Worked exercise: using PET-OMat-S in UPET 0.3.1, determine the biaxial strain in the (11-20) plane for which the volume per atom of CdO (wurtzite) equals 17.207 Å³ to within 0.020 Å³. Runs are available at 0, +1, +2 and +3 % only, so the answer must be sought among these settings.

A first calculation at 0 % yields 17.077 Å³. As the current value is too low and stretching a crystal usually gives it more volume, the search moves to +2 %. This gives 17.335 Å³.

Drawing a straight line through the two most recent results, we expect the target near +1.0 %. We therefore run at +1 %, the closest setting to hand, and obtain 17.210 Å³. This is within the tolerance, so the search stops here.

The table that follows lists each run in turn, in the order in which it was made.

```
strain (%),volume per atom (Å³)
0,17.077
2,17.335
1,17.210
```